The question here is simple: which biaxial strain in the (0001) plane gives HfZn3Ga3 (R-3m) a density of 8.009 g/cm³, to within 0.009 g/cm³? We answer it step by step with PBEsol calculations in the unnamed code. We are limited to a fixed set of settings here, namely -1.5, -1, -0.5 and 0 %, so no other values can be chosen.

At 0 %, the first run comes out at 7.947 g/cm³. At the moment the value is too low. It helps to recall that stretching a crystal usually lowers its density. Following this, we choose -1 %, and the result is 8.071 g/cm³. Fitting a straight line to the last two runs puts the target at about -0.50 %. Running at the nearest available setting, -0.5 %, we obtain 8.008 g/cm³. This is near enough to 8.009 g/cm³, so we stop after three runs.

Here, in order, is the full list of runs that we have just worked through.

```
strain (%),density (g/cm³)
0,7.947
-1,8.071
-0.5,8.008
```